Volume per atom of Ga3Ni2 (P-3m1) as a function of biaxial strain in the (0001) plane

Calculations with r2SCAN in the unnamed code are used to find the biaxial strain in the (0001) plane at which Ga3Ni2 (P-3m1) has a volume per atom of 14.00 Å³, within 0.03 Å³. Runs are restricted to -1, 0, +1 and +2 %.

A value of 13.78 Å³ results from the initial run at +1 %.

The value obtained so far is too low. Since stretching a crystal usually gives it more volume, +2 % was run next, and 13.98 Å³ was obtained.

With this, 14.00 Å³ is reached within the tolerance, and no further setting is tried.